## Search over share of Sb replaced by As for a wanted effective hole mass of Al8In2Sb5P5 (Cm)

For Al8In2Sb5P5 (Cm), the share of Sb replaced by As was sought at which the effective hole mass equals 0.28 mₑ, within 0.01 mₑ. The answer was obtained from PBEsol calculations in CP2K 2026.2. The answer has to be looked for among 20, 60, 80 and 100 %, since runs are possible at these settings only.

A first run was made at 80 % and gave 0.34 mₑ. Too high a value was obtained, and one run does not show which way to go. A second run at 100 % gave 0.40 mₑ. From a straight line through the last two runs, the target is expected at about 60 %. The closest available setting is 60 %, and it gave 0.32 mₑ. The last step went the right way but not far enough, so 20 %, further on, was run next. It gave 0.27 mₑ. This agrees with the target of 0.28 mₑ within the tolerance. In total, four runs were made. From interpolation between the runs, about 28.0 % would be needed for exactly 0.28 mₑ.